# FeCo9 (P-6m2): strain along [1-100] under uniaxial stress needed for a chosen mean nearest-neighbour distance

Target: a mean nearest-neighbour distance of 2.4483 Å for FeCo9 (P-6m2), within 0.0004 Å, to be reached by adjusting the strain along [1-100] under uniaxial stress. Runs use SevenNet-0 in SevenNet. The settings open to us are limited to 0, +1.5, +3 and +4.5 %.

Run one is at +4.5 % and gives 2.4421 Å. The first run used an extreme setting and gave a value that is too low, so only settings on one side remain. Next is +3 %, which gives 2.4483 Å. Target reached within the tolerance after two runs, so no further runs are needed.